This search looks among 12 crystals of four elements for an effective electron mass of 1.08 mₑ within 0.04 mₑ. Candidates are taken one by one, and each is calculated with r2SCAN in the unnamed plane-wave code. From earlier calculations we already know the band gap of every candidate, as the following table shows.

| candidate | structure | band gap (eV) |
|---|---|---|
| GaB2SbAs2 | P3m1 | 0.5 |
| SrZrAg2S4 | Cmm2 | 1.1 |
| LiAgB2Te4 | I-4 | 1.7 |
| Al3GaSb3P | Pm | 0.8 |
| Cs2PtCl5F | I4mm | 2.3 |
| Ca4BiPO | I4mm | 1.4 |
| LiAgB2Se4 | I-4 | 2.3 |
| Cs2Pb2I5Br | I4/mmm | 1.7 |
| V4Fe4BiAs3 | P-43m | 0.5 |
| TiZn2GeO6 | R3 | 3.0 |
| Cd4HgTe4Se | Imm2 | 0.6 |
| LuScAl2O6 | I-42m | 3.5 |

For crystals of four elements, earlier results suggest that the effective electron mass is mostly larger where the band gap is larger. We use this as a guide. First, V4Fe4BiAs3 is calculated, with a result of 0.61 mₑ. The result is too low. Going to a larger band gap leads us to LiAgB2Te4 (band gap 1.7 eV), with a result of 0.57 mₑ. With LiAgB2Te4, the result moved the wrong way. The rule of thumb is only a rough guide, and the band gap is not all that matters. We carry on. Since the result is below the target, the next candidate should have a larger band gap. We choose Cs2PtCl5F (2.3 eV), which gives 1.07 mₑ. That is within the tolerance, so the search ends with this crystal.